Which of 11 crystals that contain platinum has a density of states near the Fermi level of 0.41 states/eV per atom, within 0.03 states/eV per atom? To answer this, r2SCAN calculations in Quantum ESPRESSO were run for one candidate at a time. Structure relaxation had been done earlier with PBEsol.

For all candidates, the mean atomic mass was known beforehand:

```
candidate	structure	mean atomic mass (u)
Fe6NiPt	P4/mmm	73.6
Fe2PdPt	I4/mmm	103.3
FeCoNiPt	Pmmm	92.1
Co3PtSi4	R3	60.5
MnNi6Pt	P4/mmm	75.3
NiPtIr2	P3m1	159.6
Mn2NiPt	P4/mmm	90.9
Fe2NiPt	Pmmm	91.4
NiPt	R-3m	126.9
NiCu5AgPt	Pmm2	84.9
Co2NiPtSi4	Pm	60.5
```

Among crystals that contain platinum, a higher mean atomic mass had mostly gone with a higher density of states near the Fermi level in earlier results. The search used this as a guide, within crystals that contain platinum only.

Candidate 1, MnNi6Pt, gave a density of states near the Fermi level of 1.05 states/eV per atom.

Above target, so the search moved to a lower mean atomic mass: Co3PtSi4 (60.5 u) gave 0.41 states/eV per atom.

This was the crystal sought, and the search for 0.41 states/eV per atom ended after two runs.